Using PET-OMat-S+D3(BJ) in UPET, we calculate the volume per atom of 10 crystals of two elements one after another until one reaches 29.887 Å³ within 0.700 Å³. The following table gives the mean atomic mass of each candidate, available before the search.

```json
[
  {"candidate": "Ga2Te5", "structure": "I4/m", "mean atomic mass (u)": 111.1},
  {"candidate": "SiO2", "structure": "I-42d", "mean atomic mass (u)": 20.0},
  {"candidate": "CeO2", "structure": "fluorite", "mean atomic mass (u)": 57.4},
  {"candidate": "Sb2Se3", "structure": "C2/m", "mean atomic mass (u)": 96.1},
  {"candidate": "SnS2", "structure": "CdI2 type", "mean atomic mass (u)": 60.9},
  {"candidate": "HgTe", "structure": "wurtzite", "mean atomic mass (u)": 164.1},
  {"candidate": "Pd3Sn", "structure": "Cu3Au type", "mean atomic mass (u)": 109.5},
  {"candidate": "Ge5Sn3", "structure": "P3m1", "mean atomic mass (u)": 89.9},
  {"candidate": "NbP", "structure": "I4_1md", "mean atomic mass (u)": 61.9},
  {"candidate": "OsSi", "structure": "P2_13", "mean atomic mass (u)": 109.2}
]
```

We rely on earlier results for crystals of two elements, in which a higher mean atomic mass mostly accompanies a larger volume per atom, to select among the candidates.

1. The first candidate, Sb2Se3, gives 26.742 Å³.
2. To bring the value up, we select Ga2Te5, whose mean atomic mass of 111.1 u is higher, and obtain 30.293 Å³.

With this result, the search finds the crystal that matches the target of 29.887 Å³.